# The effective electron mass of crystals that contain zinc and a search for a chosen value

We are looking for a crystal among 9 crystals that contain zinc whose effective electron mass is 0.10 mₑ to within 0.01 mₑ. The effective electron mass is calculated for one candidate after another, using optB88-vdW in SIESTA. The table below lists the band gap for each candidate, taken from earlier calculations.

```
candidate	band gap (eV)
Li2ZnSnSe4 (I-4)	1.31
CdZnS2 (P-3m1)	1.04
MgZnO2 (P-4m2)	2.06
Mg2Zn3O5 (Imm2)	1.60
Zn2HgSe2S (I-4m2)	0.46
ZnBeTeSe (P3m1)	1.50
Zn4CdSe2S3 (R3m)	1.31
ZnS (P6_3mc)	2.13
Mg2ZnO3 (P-3m1)	3.05
```

Our choice was guided by earlier results for crystals that contain zinc, which show that those with a larger band gap mostly also have a larger effective electron mass.

1. We start with MgZnO2. Its effective electron mass is 0.26 mₑ.
2. This is too high, so we next take a crystal with a smaller band gap: CdZnS2, whose band gap is 1.04 eV. It gives 0.23 mₑ.
3. That lies above the target, so we move to Zn2HgSe2S, which has a smaller band gap of 0.46 eV. The calculation gives 0.06 mₑ.

At this point the search comes to an end. The rule and the results so far call for a band gap between 0.46 eV and 1.04 eV, but every candidate still untried lies outside that range. The closest value obtained was 0.06 mₑ, for Zn2HgSe2S.